# Finding the biaxial strain in the (100) plane at which BiI (C2/m) reaches a target mean nearest-neighbour distance

To find the biaxial strain in the (100) plane that gives BiI (C2/m) a mean nearest-neighbour distance of 3.093 Å (within 0.001 Å), I ran a series of PET-MAD-S 1.6+D3(BJ) calculations in UPET 0.3.1. Only the following settings can be run: 0, +1.2, +2.4 and +3.6 %.

I started at 0 %, which gives 3.083 Å. The value so far is too low. Since stretching a crystal usually moves its atoms apart, the next setting to try is +1.2 %, which gives 3.088 Å. From a straight line through the two most recent results, the target should be at about +2.4 %. The run at +2.4 %, as close as possible to that, gives 3.093 Å. That is within tolerance of the target, so the search stops here.